Runs with PBEsol in VASP 6.6.1 determine at which pressure the volume per atom of Ga2InBN4 (Cm) comes to 10.31 Å³, within 0.05 Å³. The available settings are limited to 0, 5, 10 and 20 GPa.

The first run, at 0 GPa, gives 10.82 Å³. The value so far is too high. Since pressure lowers the volume per atom, the next run uses 10 GPa, which gives 10.29 Å³.

The result is within the tolerance, and the search stops. By interpolation, exactly 10.31 Å³ corresponds to about 9.62 GPa.